The question is which of 11 crystals of space group R3m that contain arsenic has a lattice parameter a of 4.481 Å, within 0.030 Å. Candidates were calculated one after another with WC using SIESTA. The mean atomic mass of each candidate is already known and is listed below.

```
candidate,mean atomic mass (u)
Ga2AsP,61.3
Ga2In2SbAs3,89.5
In2AsP,83.9
GaBAsP,46.6
InBAsP,57.9
AlGaAsP,50.7
Ga2In3Sb4As,104.6
In5Sb4As,113.6
Al7Sb2As2P3,48.2
AlIn6As3P4,76.0
GaInAs2,83.6
```

Earlier results for crystals of space group R3m that contain arsenic show that those with a higher mean atomic mass mostly have a larger lattice parameter a. This relation was used to guide the choice of candidates.

For In2AsP, the first candidate, the calculation gave 4.259 Å. A crystal with a higher mean atomic mass was needed after this low value, and Ga2In2SbAs3, at 89.5 u, was calculated, giving 4.258 Å. The result for Ga2In2SbAs3 moved away from the target, contrary to the rule of thumb, so the mean atomic mass does not alone determine the outcome. The search was continued. As the value fell short of the target, Ga2In3Sb4As, whose mean atomic mass is higher at 104.6 u, was calculated next and gave 4.461 Å. With this, the sought crystal was found after three runs in total.